Here the task is to find, among 15 crystals that contain copper, a crystal with a volume per atom of 14.8 Å³, within 0.9 Å³. The volume per atom is calculated in GPAW with PBE, candidate by candidate.

The following table gives the known mean atomic mass of every candidate.

| candidate | structure | mean atomic mass (u) |
|---|---|---|
| NaCuPdH4 | I-4m2 | 28.1 |
| NaCuF2 | P4/mmm | 31.1 |
| CuRh | WC type | 83.2 |
| Cu2BrCl | P3m1 | 60.6 |
| K2CuBiBr6 | Fm-3m | 83.0 |
| BaCaCu2Se4 | P4/mmm | 77.5 |
| Al2CuIr | P3m1 | 77.4 |
| Cu2Te | Imm2 | 84.9 |
| Cu2HgI4 | P-42m | 119.3 |
| InCuTe2 | C2/m | 108.4 |
| CuAu2Pd3Sn6 | P-3m1 | 124.1 |
| TiAl4Cu | Amm2 | 36.6 |
| Cu2IN | P-4m2 | 67.0 |
| InCuSn | I4/mmm | 99.0 |
| KInCuS3 | Imm2 | 52.3 |

Among crystals that contain copper, a higher mean atomic mass has mostly gone together with a larger volume per atom in earlier results, and the choice of candidates follows this trend. First, K2CuBiBr6 is calculated. Its volume per atom comes out as 33.8 Å³. Since the value is too high, NaCuPdH4 is chosen next for its lower mean atomic mass of 28.1 u. It yields 10.3 Å³. By a linear estimate, a mean atomic mass of about 38.6 u should meet the target. Among the remaining crystals, TiAl4Cu lies nearest with 36.6 u. Its result is 15.2 Å³. It is thus the crystal that was looked for.